# Adjusting the pressure to reach a set mean nearest-neighbour distance in Mg2Si (antifluorite)

To establish the pressure that gives Mg2Si (antifluorite) a mean nearest-neighbour distance of 2.6935 Å (tolerance 0.0040 Å), a series of PBEsol calculations was performed with GPAW 26.7.0. Runs are available at 0, 1.5, 3, 4.5 and 6 GPa and at no other settings.

The search started at 0 GPa, where the value obtained was 2.7388 Å. The value obtained so far was too high. Since pressure usually brings the atoms closer together, the next run used 1.5 GPa, which gave 2.7158 Å. A linear estimate based on the last two runs places the target near 3.0 GPa. We therefore calculated at 3 GPa, the closest available setting, and obtained 2.6950 Å. With this value inside the tolerance, the search was concluded.